Setting the electron affinity of SiC (zinc blende) by thickness of a hydrogen-capped film with (110) faces

Which thickness of a hydrogen-capped film with (110) faces gives SiC (zinc blende) an electron affinity of 2.710 eV? A deviation of up to 0.030 eV is accepted. The electron affinity is calculated with PBE in GPAW 26.7.0. The choice of setting is limited to 4.7, 6.2, 7.8 and 9.3 Å.

Start at 7.8 Å. This gives 3.038 eV. This is too high. With a single run the direction is unknown, so we test 4.7 Å and get 2.522 eV. The target lies between the results at 4.7 Å and 7.8 Å. So we try 6.2 Å, between them. It gives 2.709 eV. Close enough to the target of 2.710 eV. The search ends after three runs.

The table lists all runs in the order they were made.

\begin{tabular}{lr}
\hline
thickness (Å) & electron affinity (eV) \\
\hline
7.8 & 3.038 \\
4.7 & 2.522 \\
6.2 & 2.709 \\
\hline
\end{tabular}